### Determination of the pressure at which Na6AsPO8 (P23) attains a specified mean nearest-neighbour distance

The mean nearest-neighbour distance of Na6AsPO8 (P23) is to be brought to 1.834 Å, within 0.002 Å, by adjusting the pressure. Each run is an r2SCAN calculation in VASP 6.6.1. The settings open to calculation are restricted to 0, 2.5, 5 and 7.5 GPa.

Starting at 0 GPa, one obtains 1.876 Å. The last value was too high, and pressure usually brings the atoms closer together. Accordingly, 2.5 GPa is tried next and yields 1.860 Å. A linear estimate from the last two results places the target near 6.6 GPa. The closest setting that can be used is 7.5 GPa, which yields 1.834 Å. The result meets the target within the tolerance, and the search stops here, after three runs.